Finding the pressure that gives NiPtSi2 (Pmn2_1) a chosen lattice parameter b

The question here is which pressure brings the lattice parameter b of NiPtSi2 (Pmn2_1) to 5.3048 Å, with a tolerance of 0.0050 Å. The runs were done with PBEsol in VASP 6.6.1. The set of possible settings is limited to 0, 3, 6, 9 and 12 GPa.

Our first run is at 0 GPa. It yields 5.3407 Å.
The current result is too high. We know that pressure usually shortens the lattice parameters, so we move to 3 GPa, and the value there is 5.3158 Å.
The last step went the right way but not far enough, so we go further, to 6 GPa. It gives 5.2914 Å.
The search stops without a setting that hits 5.3048 Å within the tolerance. The results for the neighbouring settings 3 GPa and 6 GPa bracket the target, and 3 GPa is the closer of the two, at 5.3158 Å. A linear estimate places the target at roughly 4.4 GPa.